## Ti3Mo3Si2C4 (P3m1): biaxial strain in the (0001) plane required for a given density

For Ti3Mo3Si2C4 (P3m1), the biaxial strain in the (0001) plane giving a density of 6.37 g/cm³, to within 0.01 g/cm³, was sought through a series of calculations with PBEsol in SIESTA 5.4.2. The runs were restricted to the following settings: -0.8, 0, +0.8 and +1.6 %.

At 0 %, the starting point, the result was 6.32 g/cm³. -0.8 % was tried next and gave 6.37 g/cm³. It had been chosen because the value was too low and because stretching a crystal usually lowers its density. The result lay within the tolerance around the target of 6.37 g/cm³, so no further run was made.